For MoP2 (Cmc2_1), the biaxial strain in the (100) plane is sought that gives a volume per atom of 15.157 Å³ to within 0.040 Å³. Each setting is evaluated with r2SCAN in the unnamed plane-wave code. Calculations are available only at -2, -1, 0, +1 and +2 %, so the question can be answered only for these settings.

Starting at 0 %, the calculation returns 14.756 Å³. Given that stretching a crystal usually gives it more volume, and that the present value is too low, the setting +1 % follows. Its result is 14.964 Å³. A linear estimate based on the last two results gives about +1.9 %. At +2 %, the nearest available setting, the value is 15.178 Å³. With this value inside the tolerance, no further runs are needed.